My aim in this section is to find the biaxial strain in the (001) plane at which SrEuTi2O6 (I-42m) attains a volume per atom of 11.92 Å³, to within 0.02 Å³. The calculations were done with PBEsol, using VASP 6.6.1. Calculations are available only at the following settings: -1.5, -0.75, 0, +0.75 and +1.5 %.

The run at 0 %, with which I began, gives 11.67 Å³.

The value so far is too low. Since stretching a crystal usually gives it more volume, I move to +1.5 %, which gives 11.91 Å³.

The result falls within the tolerance, and two runs were enough to reach it.